This section describes a search: at which biaxial strain in the (001) plane does the in-plane stress of BeTe (zinc blende) come to -0.826 GPa, within 0.200 GPa? The calculations were done with LAK, using VASP 6.6.1. The choice is limited to -1.6, -0.8, +0.8 and +1.6 %. Runs at other settings are not possible.

The first run, at +0.8 %, gives 0.878 GPa. The result so far is too high, and more stretching needs more tensile stress. On that basis the search continues with -0.8 %, which returns -0.914 GPa. Since this is within the tolerance, we stop here. An interpolation between the runs suggests that exactly -0.826 GPa lies at about -0.721 %.